**Finding a crystal of the right band gap among crystals of two elements**

The task is to find which of 13 crystals of two elements has a band gap of 5.52 eV, within 0.20 eV. The band gap is calculated for one candidate at a time, with PBEsol in the unnamed code. The table below gives the mean atomic mass of each candidate, which is already known.

| candidate | mean atomic mass (u) |
|---|---|
| SiS2 (R-3m) | 31 |
| PdP2 (C2/c) | 56 |
| BiCl3 (Pnma) | 79 |
| Na2S (antifluorite) | 26 |
| CaS (rock salt) | 36 |
| BiS (zinc blende) | 121 |
| In2O3 (corundum) | 56 |
| TaGe2 (P6_222) | 109 |
| SiO2 (P3_221) | 20 |
| LiBr (rock salt) | 43 |
| SiO2 (C222_1) | 20 |
| MnO (rock salt) | 35 |
| Al3Ru2 (I4/mmm) | 57 |

Among crystals of two elements, a higher mean atomic mass has mostly gone together with a smaller band gap in earlier results. This trend, which we apply only within crystals of two elements, guides our choice.

BiS is calculated first, and its band gap is 0.00 eV. That is too low, so the next candidate should have a lower mean atomic mass: CaS, with 36 u, which gives 2.16 eV. The result is too low, so we pick SiO2 (C222_1), which has a lower mean atomic mass of 20 u. Its calculation gives 5.59 eV. We have therefore found the crystal in question and can stop here.